Search among crystals of space group Cm that contain cobalt for a given formation energy

This search looks for a formation energy of −0.3827 eV/atom, within 0.0600 eV/atom, among 9 crystals of space group Cm that contain cobalt. Each candidate is calculated in turn, using PBEsol in GPAW.

Earlier calculations provide the mean nearest-neighbour distance for all candidates, as listed here.

```
candidate	mean nearest-neighbour distance (Å)
Co2WSiO7	1.763
Al4Co3	2.389
Co2RhIr	2.523
CoNiCu2	2.425
CoNiSnS4	2.238
Co2WSnO7	1.883
CoNi4Pt3Si8	2.305
ZnCoO2	1.931
Co2NiCu	2.435
```

In earlier results for crystals of space group Cm that contain cobalt, the mean nearest-neighbour distance and the formation energy mostly rise together. A larger mean nearest-neighbour distance points to a higher formation energy. This guides the search. The first candidate is Co2WSiO7. Its formation energy comes out as −1.6881 eV/atom. This falls short. The next candidate, CoNi4Pt3Si8, has a larger mean nearest-neighbour distance of 2.305 Å. Its result is −0.6448 eV/atom. The last two results give a linear estimate: a mean nearest-neighbour distance of about 2.441 Å. Of the candidates left, Co2NiCu is closest, at 2.435 Å. It gives 0.0829 eV/atom. A linear estimate from the last two results gives a mean nearest-neighbour distance of about 2.352 Å. The closest remaining candidate is Al4Co3, at 2.389 Å. The result is −0.3431 eV/atom. The search is complete. This is the crystal it was looking for.